A crystal with the wanted effective electron mass among crystals of four elements

Among 10 crystals of four elements, I looked for one with an effective electron mass of 0.686 mₑ, within 0.020 mₑ, calculating one at a time with PBEsol in VASP. For each candidate, the band gap is known from previous calculations:

```
candidate    structure  band gap (eV)
Na3SeO4F        I4/mcm            3.4
ZrZn2SiO6           R3            3.5
AlIn2BN4           I-4            1.4
AlGa7C2O8           P1            2.9
LaMgAlO4          I4mm            2.4
SrLi4Se2Cl2     P4/mmm            2.8
Cd5PbSe3S3          Cm            0.8
CaZnHgTe3         P3m1            0.4
K3SeO4F         I4/mcm            4.0
Al2GaInN4          R3m            1.0
```

For crystals of four elements, previous results suggest that the band gap and the effective electron mass mostly rise together. Candidates with a larger band gap should therefore have a larger effective electron mass, and I chose on that basis.

1. Cd5PbSe3S3 came first and gave 0.190 mₑ.
2. To bring the value up, I chose Na3SeO4F, with a larger band gap of 3.4 eV, and it gave 0.584 mₑ.
3. The value was below the target. Going to a larger band gap meant K3SeO4F, at 4.0 eV, which gave 0.674 mₑ.

Since this is within the tolerance, this crystal is the answer, found after three runs.